Here the search runs over 14 crystals that contain silicon, seeking an effective electron mass of 0.773 mₑ within 0.030 mₑ. We compute one candidate at a time, with PBEsol in GPAW.

For reference, the table below lists the band gap of every candidate, taken from earlier calculations.

```
candidate    structure  band gap (eV)
Si2SnO6             C2           3.35
Si2Ge3Sn        C222_1           0.36
ZnSiO3            Ibam           3.41
SiSn3O8            R-3           1.37
SiGeSeS3            P1           1.87
ZrSiSe4       I4_1/amd           0.68
SiGe2Sn3N8        C2/m           1.08
Nb4Co4SiGe3      P-43m           1.01
Zr2HfSiO8         C222           3.42
SiGeSn2O6           R3           1.98
SiSnS4              C2           1.60
SiCO4             P6_3           6.05
Y2SiGeO7            Cm           4.43
ZrSi2N4            R3m           2.19
```

Among crystals that contain silicon, a larger band gap has mostly gone together with a larger effective electron mass in earlier results, and we use this to choose.

1. We start with SiGeSeS3, whose effective electron mass comes out as 0.703 mₑ.
2. The result lies below the target. We therefore move to ZrSi2N4, with a larger band gap of 2.19 eV, and obtain 0.788 mₑ.

The search is therefore over: this crystal meets the requirement.